# Finding a target formation energy among crystals of space group P31m

I tried to identify which of 9 crystals of space group P31m has a formation energy matching −0.4880 eV/atom within 0.0100 eV/atom. For this I ran PBEsol calculations in Quantum ESPRESSO 7.5, one candidate at a time.

From earlier calculations, I already knew the volume per atom of each candidate. These values are listed here:

| candidate | volume per atom (Å³) |
|---|---|
| AlGa5P6 | 20.1 |
| ZnCd5Te6 | 33.2 |
| Al6SbAs5 | 23.8 |
| AlGa5N6 | 11.2 |
| YGa3In2N6 | 13.7 |
| AlGa5Sb6 | 28.5 |
| AlGa2In3Sb6 | 31.6 |
| Al3Ga3As2PN3 | 16.1 |
| AlGa5As6 | 22.7 |

Among crystals of space group P31m, a larger volume per atom mostly goes with a higher formation energy, according to earlier results. This helped me decide which candidate to try.

The first candidate I calculated was AlGa5Sb6, and its formation energy came out as −0.1119 eV/atom.

Because the result was too high, I looked for a smaller volume per atom and chose YGa3In2N6 at 13.7 Å³. I got −0.4824 eV/atom.

This crystal is the one I was looking for, so the search ended there.